At which pressure does the lattice parameter c of Mg2ZnCdO4 (R-3m) come to 30.0378 Å, within a tolerance of 0.0400 Å? Calculations with N12, carried out in VASP, are used to answer this. Runs were possible at 0, 5, 10 and 15 GPa only, and the discussion below is confined to these settings.

The first calculation, at 0 GPa, gives 30.3109 Å.

At 10 GPa, the calculation gives 29.8120 Å. This setting was selected because the preceding value was too high and because pressure usually shortens the lattice parameters.

A linear estimate based on the last two runs places the target near 5.5 GPa. The closest setting that can be used is 5 GPa, and there the result is 30.0462 Å.

This lies within the tolerance, and the search therefore ends after three runs.